The question for Ti3SeS2 (Cm) is at which strain along [100] under uniaxial stress its volume per atom reaches 15.69 Å³, within 0.01 Å³. We are answering it with CHGNet 0.3.0 calculations in the chgnet package. We can carry out the calculations at -1.6, -0.8, 0, +0.8 and +1.6 %, and at no other settings.

The first run, at 0 %, gives 15.75 Å³.

Our current value is too high, and stretching a crystal usually gives it more volume. That tells us which side to search, so the next setting was −0.8 %, giving 15.73 Å³.

Drawing a straight line through the last two results puts the target near −2.40 %. We ran the closest available setting, −1.6 %, and got 15.69 Å³.

That result falls inside the tolerance, which completes the search.

The table below lists every run described above, in the order in which it was done.

```json
[
  {"strain (%)": 0, "volume per atom (Å³)": 15.75},
  {"strain (%)": -0.8, "volume per atom (Å³)": 15.73},
  {"strain (%)": -1.6, "volume per atom (Å³)": 15.69}
]
```